The question is which of 12 crystals of space group P-3m1 has a formation energy of −0.473 eV/atom, within 0.100 eV/atom. The formation energy is calculated with PBE in the unnamed plane-wave code, one candidate at a time. For all candidates, the mean atomic mass is known beforehand:

| candidate | mean atomic mass (u) |
|---|---|
| Hg3Bi2 | 203.95 |
| Fe3Co4Ni2Sn3 | 73.07 |
| Pb3Te2S | 151.48 |
| Sr3CaNb2O9 | 42.18 |
| Mg3Bi2 | 98.17 |
| ZrRuN2 | 55.08 |
| In2AuSb3 | 131.98 |
| V2Au4O7 | 77.06 |
| HfSiO4 | 45.10 |
| ZrWN2 | 75.77 |
| Cs2RbPb3I9 | 141.00 |
| Sr3Nb2CdO9 | 47.00 |

For crystals of space group P-3m1, earlier results suggest that a higher mean atomic mass usually comes with a higher formation energy, so the choice follows that trend. The first candidate is Sr3CaNb2O9, and its formation energy comes out as −2.913 eV/atom. The value falls short, so the choice falls on Pb3Te2S, which has a higher mean atomic mass of 151.48 u. It gives −0.441 eV/atom. Close enough: this is the crystal that was wanted.